**Adjusting biaxial strain in the (100) plane to reach a target strain normal to the plane in BaSr2Ru3O9 (P4/mmm)**

For BaSr2Ru3O9 (P4/mmm), we look for the biaxial strain in the (100) plane that gives a strain normal to the plane of -1.11 % within 0.10 %. The strain normal to the plane is calculated with MACE-MPA-0, using MACE 0.3.16. Only the following settings can be used in a run: -1, -0.5, +0.5 and +1 %.

Starting at -1 %, the calculation gives 1.21 %.

At this point the result is too high. It is known that a crystal that is stretched in a plane usually gets thinner across it. Applying this, the next setting is -0.5 %, and the run gives 0.59 %.

A linear estimate from the last two runs puts the target near +0.87 %. We use the closest available setting, +1 %. It gives -1.13 %.

No further runs are needed, because this value is within the tolerance. In total, the search took three runs.